Finding the biaxial strain in the (001) plane that gives LiI (rock salt) a chosen density

For LiI (rock salt), the question is which biaxial strain in the (001) plane gives a density of 4.529 g/cm³ within 0.009 g/cm³. It is answered with MACE-MPA-0+D3(BJ) calculations, run in MACE. Runs are possible at -3, -2, -1 and 0 %, and not at any setting in between.

At 0 %, the first run yields 4.351 g/cm³.
It is known that stretching a crystal usually lowers its density. As the value obtained so far is too low, the search moves to -1 %, and the result there is 4.410 g/cm³.
Drawing a straight line through the two latest points puts the target at roughly -3.0 %. At -3 %, the nearest available setting, the result is 4.531 g/cm³.
This is close enough to the target to fall within the tolerance, and the search finishes with three runs.